This search goes through 10 crystals of the NiAs type for a maximum atomic spin moment of 2.92 μB, within 0.10 μB. LDA calculations in CP2K treat one candidate at a time. The table lists the mean nearest-neighbour distance of each candidate, taken from earlier calculations.

| candidate | mean nearest-neighbour distance (Å) |
|---|---|
| FeTe | 2.57 |
| MnAs | 2.45 |
| MnTe | 2.78 |
| CrAs | 2.46 |
| MnSe | 2.59 |
| CrTe | 2.76 |
| FeAs | 2.38 |
| FeSe | 2.46 |
| CrSb | 2.68 |
| FeSb | 2.53 |

The choice is guided by earlier results for crystals of the NiAs type: where the mean nearest-neighbour distance is larger, the maximum atomic spin moment is mostly larger as well.

CrAs comes first. Its maximum atomic spin moment is 2.45 μB.

Below the target. FeTe has a larger mean nearest-neighbour distance, 2.57 Å, and gives 2.03 μB.

The result for FeTe moved away from the target, against the rule of thumb. So the mean nearest-neighbour distance is not all that counts. The search continues. Since the value is too low, CrSb is tried next for its larger mean nearest-neighbour distance of 2.68 Å. It gives 2.96 μB.

That matches 2.92 μB within the tolerance. The search stops after three runs.